Calculations with PBEsol in VASP 6.6.1 are used to find the pressure at which the volume per atom of Ti2CuW3 (C2) comes to 15.088 Å³, within 0.040 Å³. The available runs cover 0, 3, 6 and 12 GPa and nothing in between.

Starting from 0 GPa, the calculation gives 15.280 Å³. So far the result is too high, and pressure lowers the volume per atom. That points the search toward 3 GPa, where the value becomes 15.070 Å³. With the target reached within the tolerance, no further runs are needed. In total the search took two runs.